Identifying a crystal with a given mean nearest-neighbour distance among crystals that contain scandium

The target is a mean nearest-neighbour distance of 2.263 Å ± 0.030 Å. Among 10 crystals that contain scandium, candidates are calculated one by one using r2SCAN (VASP 6.6.1). For guidance, the already known mean atomic mass of the candidates is tabulated below.

```
candidate      structure  mean atomic mass (u)
ScInN2          I4_1/amd                    47
ScAlGa2O6          P-6m2                    31
ScAlIn2N4           P3m1                    45
Sc3InN4             Pmmm                    38
YScGaN3             Imm2                    41
BaSc2SnO6         P4/mmm                    44
Y2Sc2AlInSb6        P2/m                    95
Y3ScIn2N6           Pmmm                    52
KScPBr               R3m                    49
NaSc2AgTe2Se2     P4/mmm                    79
```

The selection is guided by earlier results for crystals that contain scandium: in these, mean atomic mass and mean nearest-neighbour distance mostly increase together.

Starting with NaSc2AgTe2Se2, the mean nearest-neighbour distance is 2.857 Å. This is above the target, so the next candidate has a lower mean atomic mass: ScInN2, with a mean atomic mass of 47 u. It gives 2.249 Å. This crystal meets the criterion. The search ends after two runs.